Among 10 crystals of four elements, one with a band gap of 0.46 eV within 0.07 eV is sought. Candidates are calculated one after the other with revPBE using FLEUR. The crystal structures used in these calculations had previously been relaxed with PBEsol.

The following table lists the known mean atomic mass of each candidate.

| candidate | structure | mean atomic mass (u) |
|---|---|---|
| In2AgAuSn6 | C2 | 124.67 |
| Y3Al2InN6 | P3m1 | 43.30 |
| ZrHfSn2O6 | Fm-3m | 60.31 |
| BaGaGeH | P3m1 | 70.17 |
| Hf4AlGaC2 | P-6m2 | 104.34 |
| Mg2HgTe2S | P3m1 | 89.41 |
| AlIn2As2N | P3m1 | 70.08 |
| K2TaNbO6 | Fm-3m | 44.80 |
| MgGaAgPt | F-43m | 99.24 |
| Fe6Si3SnPb2 | P3m1 | 79.37 |

As earlier results for crystals of four elements show, those with a higher mean atomic mass mostly have a smaller band gap, and this relationship informs the order in which candidates are examined. The first candidate is AlIn2As2N, with a band gap of 0.00 eV. To raise the result, a candidate with a lower mean atomic mass is selected, namely K2TaNbO6 (44.80 u). It yields 1.90 eV. A straight line through the last two results places the target at a mean atomic mass of about 63.96 u. Of the remaining candidates, ZrHfSn2O6 comes nearest, with 60.31 u, and it gives 1.80 eV. The guiding rule, applied to the results gathered so far, confines the mean atomic mass of the wanted crystal to the range from 60.31 u to 70.08 u. No candidate that remains untried lies in that range, and the search accordingly concludes after three runs. Of the crystals examined, AlIn2As2N came closest, with 0.00 eV.